For 14 crystals that contain chromium, the density of states near the Fermi level is computed candidate by candidate with LDA in SIESTA 5.4.2 until one reaches 0.233 states/eV per atom within 0.040 states/eV per atom. Crystal structures were relaxed beforehand with PBE.

The mean atomic mass of each candidate is known beforehand and listed below.

```json
[
  {"candidate": "CrO2 (P4_2/mnm)", "mean atomic mass (u)": 28},
  {"candidate": "CrWB8 (C2/m)", "mean atomic mass (u)": 32},
  {"candidate": "CrMoTe6 (Fm-3m)", "mean atomic mass (u)": 114},
  {"candidate": "CrCoAs (P-62m)", "mean atomic mass (u)": 62},
  {"candidate": "V2CrN3 (Immm)", "mean atomic mass (u)": 33},
  {"candidate": "Ti2CrN3 (Immm)", "mean atomic mass (u)": 32},
  {"candidate": "TaCrAlC (P6_3mc)", "mean atomic mass (u)": 68},
  {"candidate": "CrP (Pnma)", "mean atomic mass (u)": 41},
  {"candidate": "TaCrS2O2 (Cmmm)", "mean atomic mass (u)": 55},
  {"candidate": "VCrO3 (R3c)", "mean atomic mass (u)": 30},
  {"candidate": "CrFeAs (P-62m)", "mean atomic mass (u)": 61},
  {"candidate": "CrMoSe6 (Fm-3m)", "mean atomic mass (u)": 78},
  {"candidate": "CrWN2 (I4mm)", "mean atomic mass (u)": 66},
  {"candidate": "HfTiCrN3 (P3m1)", "mean atomic mass (u)": 53}
]
```

For crystals that contain chromium, a higher density of states near the Fermi level is mostly found together with a higher mean atomic mass, according to earlier results. Candidates are chosen accordingly.

Initial candidate: HfTiCrN3, with 0.418 states/eV per atom. The next candidate, CrP, has a lower mean atomic mass of 41 u, chosen because the last result was too high. Its result is 0.874 states/eV per atom. The rule of thumb fails for CrP, showing that mean atomic mass is an incomplete guide. Further candidates are evaluated. Since the result is too high, the next candidate has a lower mean atomic mass. VCrO3, with 30 u, gives 0.508 states/eV per atom. This is above the target, so the next candidate has a lower mean atomic mass: CrO2, with a mean atomic mass of 28 u. It gives 0.256 states/eV per atom. As this result lies within tolerance of the target value, this crystal is the one sought.